The search covers 11 crystals that contain sulfur. The goal is a Young's modulus within 3.00 GPa of 77.58 GPa, computed with PBE in the unnamed plane-wave code for one candidate after another.

Earlier calculations give the volume per atom of each candidate:

```
candidate             volume per atom (Å³)
Sc4SeS2O3 (C2)                        16.5
Zn3Hg3Te2Se3S (P31m)                  28.2
Li4Ag4SO3 (Imm2)                      15.8
Zn6Te3Se2S (P31m)                     25.9
ZnCd3SeS3 (Pmm2)                      25.3
Mg2AlIn3S8 (R-3m)                     22.1
ScBSO2 (Cc)                           12.7
Zr2PtSnS8 (C2/m)                      23.3
ZnBe3Te2SeS (Cm)                      20.7
Be3Cd3Se5S (P3m1)                     22.6
ScBS2O (Cc)                           15.1
```

Among crystals that contain sulfur, a larger volume per atom has mostly gone with a lower Young's modulus in earlier results, and the search uses this.

For Be3Cd3Se5S, the first candidate, the calculated Young's modulus is 60.13 GPa.

The result lies below the target. A crystal with a smaller volume per atom comes next, ZnBe3Te2SeS (20.7 Å³), and gives 98.38 GPa.

By a linear estimate, the target corresponds to a volume per atom of about 21.7 Å³. The next candidate is Mg2AlIn3S8, nearest at 22.1 Å³, which gives 70.56 GPa.

The search is complete without a hit. Its guiding rule, applied to the results, places the volume per atom of the wanted crystal between 20.7 Å³ and 22.1 Å³. All untried candidates fall outside this window. The closest value, 70.56 GPa, was found for Mg2AlIn3S8.